Calculations with CP2K, using PBE+D3, are performed candidate by candidate in order to find which of 13 crystals that contain antimony has a minimum direct gap of 0.969 eV, within 0.080 eV.

From earlier work, the volume per atom is available for each of the candidates, and is collected in the following table.

```json
[
  {"candidate": "LiSbSe2 (R-3m)", "volume per atom (Å³)": 23.106},
  {"candidate": "InAlSb2 (P3m1)", "volume per atom (Å³)": 32.668},
  {"candidate": "Ba2SbPO6 (Fm-3m)", "volume per atom (Å³)": 13.684},
  {"candidate": "K3Sb (P6_3/mmc)", "volume per atom (Å³)": 43.540},
  {"candidate": "Li3Sb (Fm-3m)", "volume per atom (Å³)": 16.649},
  {"candidate": "BiSbS3 (Cm)", "volume per atom (Å³)": 25.378},
  {"candidate": "InAlSb2 (R3m)", "volume per atom (Å³)": 32.678},
  {"candidate": "Bi3SbTe6 (R3m)", "volume per atom (Å³)": 34.402},
  {"candidate": "BiSb3S6 (R3m)", "volume per atom (Å³)": 24.883},
  {"candidate": "SrSbSe3 (R-3)", "volume per atom (Å³)": 32.491},
  {"candidate": "LiSbTe2 (R-3m)", "volume per atom (Å³)": 28.182},
  {"candidate": "InBi2SbS6 (Cm)", "volume per atom (Å³)": 24.996},
  {"candidate": "LiSbS2 (R-3m)", "volume per atom (Å³)": 20.332}
]
```

Earlier results for crystals that contain antimony show that those with a larger volume per atom mostly have a smaller minimum direct gap, and this guides the choice of candidate. For Bi3SbTe6, the first crystal calculated, the minimum direct gap is 0.150 eV. The next candidate, BiSbS3, has a smaller volume per atom, namely 25.378 Å³, since the last result was too low. Its value is 0.534 eV. On a linear estimate from the last two results, the target corresponds to a volume per atom of roughly 15.155 Å³. The closest remaining candidate is Ba2SbPO6, at 13.684 Å³, which yields 2.261 eV. Joining the last two results by a straight line suggests a volume per atom near 22.432 Å³. Among those left, LiSbSe2 (23.106 Å³) is the nearest and gives 0.601 eV. Of the candidates not yet calculated, LiSbS2, with a volume per atom of 20.332 Å³, lies nearest to the linear estimate of 21.017 Å³. It gives 0.994 eV. The target of 0.969 eV is matched to within the tolerance, and the search among the crystals stops here.